**Finding the biaxial strain in the (010) plane at which Ti2Nb3Mo3 (Pmm2) reaches a target volume per atom**

The task is to find the biaxial strain in the (010) plane at which Ti2Nb3Mo3 (Pmm2) has a volume per atom of 16.990 Å³, to within 0.020 Å³. Each run uses PBE in VASP 6.6.1. Runs can only be done at -1.2, 0, +1.2 and +2.4 %. Nothing in between is available.

The first run, at 0 %, gives 16.733 Å³. We know that stretching a crystal usually gives it more volume. With the value so far too low, the next setting to try is +2.4 %. It gives 16.992 Å³. This meets the tolerance, which ends the search after two runs.